# The Debye temperature of crystals of space group P4/mmm and the search for a wanted value

We seek, among 11 crystals of space group P4/mmm, a crystal with a Debye temperature of 343 K to within 8 K. Each candidate is calculated in turn with SevenNet-l3i5, using SevenNet 0.13.0. The table below gives the mean nearest-neighbour distance of every candidate, taken from earlier calculations.

```
candidate  mean nearest-neighbour distance (Å)
NaLaRu2O6                                 2.12
Ba2ZrPbO6                                 2.31
BaMg4Si3                                  2.78
Ba2MnCdO4                                 2.25
Mg4Te2SeS                                 2.75
Cs2HgPBr6                                 2.93
Ce2TiAlO6                                 2.07
Ba2ZrSnO6                                 2.28
BaSrTi2S6                                 2.60
NbTeF2                                    2.24
Rb2Zr2O5                                  2.27
```

Earlier results for crystals of space group P4/mmm show that those with a larger mean nearest-neighbour distance mostly have a lower Debye temperature. This guides the choice among the candidates.

Taking BaMg4Si3 as the first candidate, we obtain a Debye temperature of 328 K.

The value is below the target, and the next candidate is therefore Mg4Te2SeS, whose mean nearest-neighbour distance of 2.75 Å is smaller. Its result is 299 K.

With Mg4Te2SeS the result moves away from the target rather than towards it. The mean nearest-neighbour distance is thus not all that matters, though it still guides the further search. Since the result falls short of the target, we turn to a smaller mean nearest-neighbour distance and take BaSrTi2S6, with 2.60 Å, which gives 342 K.

This is the crystal that was sought, and the search ends here.